A crystal with a set electronic permittivity among crystals of space group P4/mmm

Among 8 crystals of space group P4/mmm, one with an electronic permittivity of 4.066, within 0.200, is sought. Each candidate gets a separate PBE calculation in VASP. The table lists the band gap for each candidate, taken from earlier calculations.

```
candidate,band gap (eV)
CsKCl2,4.6
KTlCl2,2.9
Li4SeS,3.0
LaGa2BiO6,2.5
CsKBr2,3.8
CsKF2,5.0
GaAlN2,1.0
Ca2ZrHfO6,3.4
```

In earlier results for crystals of space group P4/mmm, those with a larger band gap mostly have a lower electronic permittivity. The choice of candidate follows this trend.

Candidate one is CsKBr2, at 2.871.

A smaller band gap should raise the result, so Li4SeS (3.0 eV) follows and gives 4.122.

With this result, the crystal sought is found after two runs.